## The pressure at which Ni2SbAs (P-6m2) reaches a target Fermi velocity

Which pressure gives Ni2SbAs (P-6m2) a Fermi velocity of 5.665 ×10⁵ m/s, within 0.020 ×10⁵ m/s? We address this with PBE calculations in VASP. Calculations are available only at 0, 2, 4 and 8 GPa.

We begin with 8 GPa, which gives 6.061 ×10⁵ m/s. At the edge of the available range, the first setting gives a value above the target. The search is thus restricted to one side. Setting 2 GPa is tried next and yields 5.773 ×10⁵ m/s. The last two runs define a straight line. This line meets the target at about −0.2 GPa. We use 0 GPa, the nearest available setting, and obtain 5.670 ×10⁵ m/s. This is within the tolerance, so no further run is needed.